### How share of Cd replaced by Hg controls the mean nearest-neighbour distance of CdTe (zinc blende)

We look for the share of Cd replaced by Hg that gives CdTe (zinc blende) a mean nearest-neighbour distance of 2.7824 Å, to within 0.0009 Å. Each run is an LDA calculation in Quantum ESPRESSO 7.5. The choice of settings is fixed. Calculations can be done at 0, 25, 50, 75 and 100 %, and at no other values.

The first run, at 75 %, gives 2.7867 Å. That is too high. One run does not show which way to go. So a second run follows at 100 %. It gives 2.7946 Å. The linear estimate from the last two runs is 61 %. Nearest to that is 50 %, which gives 2.7828 Å. The result matches 2.7824 Å within the tolerance. We stop here.

Here are the runs, in the order in which they were carried out.

| share replaced (%) | mean nearest-neighbour distance (Å) |
|---|---|
| 75 | 2.7867 |
| 100 | 2.7946 |
| 50 | 2.7828 |